## A search through crystals that contain boron for a specific elastic constant C13

To find which of 15 crystals that contain boron has an elastic constant C13 of 28.14 GPa within 4.00 GPa, I calculated the elastic constant C13 for one candidate at a time with PET-OMat-S in UPET. Here are the formation energies of the candidates, taken from calculations done before:

<table>
<tr><th>candidate</th><th>formation energy (eV/atom)</th></tr>
<tr><td>CaTiB4C4 (P4/m)</td><td>-0.24</td></tr>
<tr><td>Ga2BAsP2 (I-4m2)</td><td>-0.15</td></tr>
<tr><td>In5B2As3P4 (R3m)</td><td>0.15</td></tr>
<tr><td>In4BSb5 (R3m)</td><td>0.16</td></tr>
<tr><td>LiPt3B (P6/mmm)</td><td>-0.50</td></tr>
<tr><td>AlInB4N6 (P3m1)</td><td>-0.52</td></tr>
<tr><td>Ta2Nb2WB5 (R-3m)</td><td>-0.55</td></tr>
<tr><td>GaB3SbAs3 (R3m)</td><td>0.20</td></tr>
<tr><td>NbGe2B (R3m)</td><td>0.19</td></tr>
<tr><td>B2PN (R3m)</td><td>-0.30</td></tr>
<tr><td>NbSn2B (R3m)</td><td>0.21</td></tr>
<tr><td>LiAgB2C2 (P-3m1)</td><td>-0.02</td></tr>
<tr><td>VSnBC (P3m1)</td><td>0.25</td></tr>
<tr><td>B7Sb2As2P3 (R3m)</td><td>0.04</td></tr>
<tr><td>InB6Sb7 (R3m)</td><td>0.39</td></tr>
</table>

What helps in picking candidates is that, for crystals that contain boron, earlier results mostly pair a higher formation energy with a lower elastic constant C13.

The first candidate is LiAgB2C2, and its elastic constant C13 comes out at 45.81 GPa.

Too high. A higher formation energy should help, so In4BSb5 is next, with a formation energy of 0.16 eV/atom, and it gives 26.30 GPa.

So this crystal is the one, found after two runs.